How to pick, from crystals of space group I-4, a crystal with a chosen minimum optical phonon frequency

Our question: among 13 crystals of space group I-4, which one has a minimum optical phonon frequency of 199.0 cm⁻¹, to within 4.0 cm⁻¹? Each candidate is calculated separately with PBEsol in the unnamed plane-wave code.

Here is the bulk modulus for each candidate, as found in earlier calculations.

\begin{tabular}{lr}
\hline
candidate & bulk modulus (GPa) \\
\hline
Zn2SiSnP4 & 82 \\
HfSi4C5 & 202 \\
MgCdGe2P4 & 71 \\
GaInAg2S4 & 68 \\
Cd4HgSe5 & 52 \\
BeCdSi2As4 & 74 \\
Hg2GeSnAs4 & 58 \\
Cd2SiGeN4 & 174 \\
In5AsP4 & 65 \\
MgCdSn2P4 & 63 \\
LiAl2AgSe4 & 49 \\
MgCdPb2P4 & 55 \\
ZnAg2GeTe4 & 49 \\
\hline
\end{tabular}

Earlier results tell us something helpful about crystals of space group I-4: those with a higher bulk modulus mostly have a higher minimum optical phonon frequency. We let this guide the search.

Starting with MgCdSn2P4, we get a minimum optical phonon frequency of 66.2 cm⁻¹. We are below the target, so we go to HfSi4C5, whose bulk modulus of 202 GPa is higher. This gives 200.3 cm⁻¹. This crystal matches the target closely enough, and the search is complete.